Tuning the mean nearest-neighbour distance of LaSb (rock salt) by varying the biaxial strain in the (001) plane

Using LDA in CP2K 2026.2, we searched for the biaxial strain in the (001) plane at which LaSb (rock salt) has a mean nearest-neighbour distance of 3.11 Å, within 0.01 Å. Only -3, -2, -1 and 0 % are available as settings for the runs.

At 0 %, the result is 3.21 Å. It is known that stretching a crystal usually moves its atoms apart. The result so far was too high, so the next setting was −1 %. This gave 3.17 Å. The value moved toward the target but did not reach it. The next run, at −3 %, gives 3.11 Å. The result is close enough to 3.11 Å, so no further runs were needed.